Aim: find the biaxial strain in the (110) plane at which TiNiSi2 (P4/mmm) has a density of 5.399 g/cm³, within 0.010 g/cm³. Method: PET-OMAD-S, run in UPET. Calculations are limited to -1.5, -0.75, 0, +0.75 and +1.5 %.

At 0 %, the first calculation gives 5.473 g/cm³. So far the result is too high. It is known that stretching a crystal usually lowers its density. The search therefore moves to +0.75 %, which gives 5.420 g/cm³. Still short of the target, so the search continues in the same direction to +1.5 %, giving 5.366 g/cm³. No setting meets the tolerance. The target of 5.399 g/cm³ lies between the results for +0.75 % and +1.5 %, which are neighbouring settings, but neither is close enough. The nearer is +0.75 %, at 5.420 g/cm³. A straight line between the two results reaches 5.399 g/cm³ at about +1.04 %.